Among 10 crystals that contain selenium, the search looks for a density of 5.60 g/cm³, allowing 0.10 g/cm³. Each candidate is calculated separately with optB88-vdW in Quantum ESPRESSO.

The candidates and their known mean atomic masses:

```
candidate   structure  mean atomic mass (u)
HgSe        rock salt                 139.8
Cd2SeS           P3m1                  84.0
Na3CaYSe4       P-43m                  57.1
ZrSe2       CdI2 type                  83.1
Hg2SeS           P3m1                 128.1
SbAsTeSe2         R3m                  96.4
In2AgAsSe2      I-4m2                  95.1
CoSe        NiAs type                  69.0
BiSbTeSe2         R3m                 123.3
Sc2AgAsSe2      I-4m2                  71.8
```

Among crystals that contain selenium, a higher mean atomic mass has mostly gone with a higher density in earlier results. The search uses this as a guide.

The calculation for Na3CaYSe4 comes first and yields 3.08 g/cm³.

Since the value is below the target, the search moves to a higher mean atomic mass. In2AgAsSe2, at 95.1 u, yields 5.46 g/cm³.

A straight line through the two latest results gives a mean atomic mass of about 97.3 u. SbAsTeSe2 comes nearest with 96.4 u, and its result is 5.86 g/cm³.

The search ended without a match. From the results so far and the search rule, the wanted crystal should have a mean atomic mass between 95.1 u and 96.4 u. No untried candidate lies in that range. Closest result: In2AgAsSe2, with 5.46 g/cm³.